Locating a desired density among crystals that contain iridium

Here the aim was a density of 11.27 g/cm³, within 0.40 g/cm³, among 9 crystals that contain iridium. Each candidate was calculated in turn at the PBEsol level in VASP. The mean atomic mass of each candidate is already known and listed below.

<table>
<tr><th>candidate</th><th>structure</th><th>mean atomic mass (u)</th></tr>
<tr><td>LuIr</td><td>CsCl type</td><td>184</td></tr>
<tr><td>Ni3Ir</td><td>Pmm2</td><td>92</td></tr>
<tr><td>Au3Pd3Ir4</td><td>Pmmn</td><td>168</td></tr>
<tr><td>NiIrSiGe</td><td>Pmm2</td><td>88</td></tr>
<tr><td>ZnIrRuSn</td><td>P4mm</td><td>119</td></tr>
<tr><td>Mn6PdIr</td><td>P-6m2</td><td>79</td></tr>
<tr><td>IrMoSi</td><td>half-Heusler</td><td>105</td></tr>
<tr><td>CaIrSi3</td><td>I4mm</td><td>63</td></tr>
<tr><td>NbV2IrO8</td><td>Cmmm</td><td>43</td></tr>
</table>

Among crystals that contain iridium, a higher mean atomic mass has mostly gone with a higher density in earlier results. The search was guided by this relation.

For NbV2IrO8, the first candidate, the calculated density is 6.88 g/cm³. Being too low, the value calls for a higher mean atomic mass. For Ni3Ir, with 92 u, the result is 13.30 g/cm³. From the last two results, a straight line meets the target at a mean atomic mass of roughly 77 u. Among those left, Mn6PdIr is nearest with 79 u, and its result is 11.52 g/cm³. Since its value matches the target of 11.27 g/cm³ within the tolerance, this crystal is the one that was looked for.